**Search over strain along [111] under uniaxial stress for a target mean nearest-neighbour distance in SrTiO3 (cubic perovskite)**

This search looks for the strain along [111] under uniaxial stress that brings the mean nearest-neighbour distance of SrTiO3 (cubic perovskite) to 2.1120 Å within 0.0004 Å. All runs use PBEsol in VASP. The available settings were limited to -2.4, -1.2, 0, +1.2 and +2.4 %.

The search begins at 0 %, with a result of 2.1093 Å. With the value too low, the choice of the next setting follows from the fact that stretching a crystal usually moves its atoms apart. It is +2.4 %, with a result of 2.1129 Å. With the target bracketed by the runs at 0 % and +2.4 %, a setting in between, +1.2 %, comes next and yields 2.1110 Å. Between +1.2 % and +2.4 %, two neighbouring settings, the result passes through 2.1120 Å, but neither one lies within the tolerance. The nearest result is 2.1129 Å for +2.4 %. A straight line between them would reach the target at roughly +1.8 %.